There are 11 crystals of space group R-3m to choose from. The target is a mean nearest-neighbour distance of 2.09 Å, with a tolerance of 0.03 Å. The candidates are calculated one after another with SevenNet-l3i5 in SevenNet 0.13.0.

For all candidates, the mean atomic mass is already available. The following table lists it.

| candidate | mean atomic mass (u) |
|---|---|
| Re2W3 | 185 |
| LaY2H6F3 | 32 |
| AgPt | 151 |
| TiCu | 56 |
| AgAsSe2 | 85 |
| NaInO2 | 42 |
| TaWC2 | 97 |
| HgPbSe2 | 141 |
| Cs2NaCoF6 | 46 |
| Al4Cd | 44 |
| TiVC2 | 31 |

Among crystals of space group R-3m, a higher mean atomic mass mostly goes with a larger mean nearest-neighbour distance. This is known from earlier results. It helps us choose the next candidate.

First, AgPt is calculated. The result is 2.83 Å. The last result is above the target. So I looked for a lower mean atomic mass. LaY2H6F3 has a mean atomic mass of 32 u and gives 2.18 Å. The value lies above the target. A crystal with a lower mean atomic mass is therefore next. This is TiVC2, at 31 u. The result is 2.11 Å. The target of 2.09 Å is met within the tolerance. The search over crystals took three runs.